The band gap of LiSbTe2 (P-3m1) is to be brought to 0.424 eV, with a tolerance of 0.006 eV, by varying the strain along [0001] under uniaxial stress. All values are obtained from PBEsol calculations in VASP. Calculations can be carried out at the following settings only: -3, -2, -1 and 0 %.

At 0 %, the calculation yields 0.546 eV. At the first setting, which lies at one end of those available, the value is too high. It follows that the next candidate is -1 %. This run gives 0.512 eV.

The linear estimate from the last two runs is about -3.6 %. Since -3 % is the nearest available setting, it is chosen, and it gives 0.428 eV. This is within the tolerance, and the search is ended.